A search over crystals that contain bromine for a given volume per atom

Using PBEsol in GPAW, the volume per atom of 16 crystals that contain bromine is calculated one at a time until one comes to 19.11 Å³, within 0.70 Å³.

For every candidate the mean atomic mass is already available, as shown in the following table.

```
candidate,structure,mean atomic mass (u)
GaBr3,R-3c,77.4
Cs2SnPbBr2Cl4,I4/mmm,89.3
Ge4As2IBr,Cm,80.9
Rb2SnPbIBr5,Pmmm,102.3
In2IBr,Amm2,109.1
Cs2Pb2Br5Cl,I4/mmm,111.5
Rb4ZrPtBr12,P-3m1,88.2
CsGeBr3,R3m,89.1
Cs4I3Br,Pm-3m,124.0
Cs2In2Br3Cl3,Fmm2,84.2
Sr2TiBr2N2,I4/mmm,58.7
K2SnPbIBr5,Pmmm,93.1
CsRbMg2I3Br3,P-6m2,88.7
InBr,Cmcm,97.4
CsGeI2Br,P4/mmm,107.8
Cs2NaBr3,P-3m1,88.1
```

In earlier results for crystals that contain bromine, the ones with a higher mean atomic mass were mostly also the ones with a larger volume per atom, and that guided the order of the search.

The first candidate was GaBr3, with a volume per atom of 25.63 Å³. That is too high, so the next candidate has a lower mean atomic mass: Sr2TiBr2N2, with 58.7 u. It gave 19.55 Å³. That matches the target of 19.11 Å³ within the tolerance, so this is the crystal I was looking for. It took two runs to find it.